## Tuning the volume per atom of BaSrCoNiO5 (Pmmm) through the pressure

At which pressure does the volume per atom of BaSrCoNiO5 (Pmmm) reach 12.46 Å³, within 0.04 Å³? We answer this with a series of PBE calculations in VASP. Because the runs could be performed only at 0, 2, 4, 6 and 8 GPa, the search for the wanted value is restricted to these settings.

Starting at 0 GPa, the calculation returns 13.05 Å³. The value so far was too high. Because pressure lowers the volume per atom, the next run used 4 GPa, which gave 12.64 Å³. Drawing a straight line through the last two results places the target near 5.8 GPa. The run at 6 GPa, the nearest possible setting, gives 12.46 Å³. The value is therefore acceptable, and the search concludes after three runs in total.